Determination of the biaxial strain in the (001) plane that gives YPbPS (P4/mmm) a specified volume per atom

The aim is to determine at which biaxial strain in the (001) plane the volume per atom of YPbPS (P4/mmm) reaches 25.097 Å³, within 0.080 Å³. This is addressed with calculations at the PBE level in GPAW 26.7.0. Calculations are available only at -1.2, 0, +1.2 and +2.4 %.

At 0 %, the starting point, the calculation gives 24.590 Å³. Because stretching a crystal usually gives it more volume, a value that is too low points to +1.2 % as the next setting. This run gives 25.105 Å³. This is within the tolerance of the target, and the search ends here.